The lattice parameter a of ZnO (zinc blende) as a function of share of Zn replaced by Pb, and where it meets the target

The aim here is a lattice parameter a of 4.75 Å for ZnO (zinc blende), accurate to 0.01 Å, and the setting to vary is the share of Zn replaced by Pb. All runs use PET-OMat-S in UPET. It is worth stating the constraint explicitly: the only settings available for runs are 0, 3.7, 6.25 and 12.5 %.

The first calculation is done at 3.7 %. It gives 4.66 Å.

The result lies below the target, and one run alone does not tell us the direction. At 6.25 % we get 4.68 Å.

A linear estimate from the last two runs puts the target at roughly 15.2 %. The nearest setting is 12.5 %, which gives 4.75 Å.

With this the target of 4.75 Å is reached within the tolerance, and the search ends after three runs.